**Selecting from crystals that contain magnesium by minimum direct gap**

There are 11 candidates, all of them crystals that contain magnesium. We want one with a minimum direct gap of 1.5 eV, accurate to 0.1 eV. The calculations use r2SCAN, run in GPAW 26.7.0. Before starting, we collect the mean nearest-neighbour distance of each candidate. These results come from earlier calculations and appear in the table below.

| candidate | structure | mean nearest-neighbour distance (Å) |
|---|---|---|
| MgO | zinc blende | 1.98 |
| MgPbTeSe | R3m | 2.94 |
| MgAl2O4 | spinel | 1.93 |
| MgGeP2 | I-42d | 2.39 |
| Mg2AlCuTe4 | I-42m | 2.67 |
| Mg2Zn2Te3Se | Fmm2 | 2.58 |
| Mg3P2 | Pn-3m | 2.60 |
| MgHgTe2 | R3m | 2.81 |
| Mg3ZnO4 | P-6m2 | 2.01 |
| Mg4Se3S | P3m1 | 2.52 |
| CsRbMgSe2 | P-4m2 | 3.03 |

Among crystals that contain magnesium, a larger mean nearest-neighbour distance mostly goes with a smaller minimum direct gap. This is known from earlier results. It helps us choose the next candidate. The search begins with Mg2AlCuTe4, which gives 1.9 eV. That value is too high. A larger mean nearest-neighbour distance should help, so we try MgPbTeSe (2.94 Å). The result is 1.4 eV. The tolerance is met. We have found the crystal after two runs.